# Screening crystals that contain phosphorus for a target band gap

Search among 8 crystals that contain phosphorus for a band gap of 0.389 eV, within 0.060 eV. Method: PBEsol in Elk, one candidate per run. The crystal structures were relaxed beforehand with PBE.

Known mean atomic mass for all candidates:

| candidate | structure | mean atomic mass (u) |
|---|---|---|
| AlP | wurtzite | 28.98 |
| In3SbAsP | Imm2 | 95.35 |
| TaNb2P3 | Immm | 76.61 |
| InP | wurtzite | 72.90 |
| GaAlP2 | P-4m2 | 39.66 |
| AlIn2SbP2 | I-4m2 | 73.39 |
| GaP | wurtzite | 50.35 |
| BP | wurtzite | 20.89 |

The choice relies on earlier results for crystals that contain phosphorus: where the mean atomic mass is higher, the band gap is mostly smaller.

Candidate 1, GaP: band gap 1.196 eV.

A candidate with a higher mean atomic mass should bring the value down. The next one is AlIn2SbP2, whose mean atomic mass is 73.39 u, and it gives 0.182 eV.

Linear estimate: target at mean atomic mass ≈ 68.69 u. The closest remaining candidate, InP at 72.90 u, gives 0.404 eV.

This is the crystal that was sought. The search ends.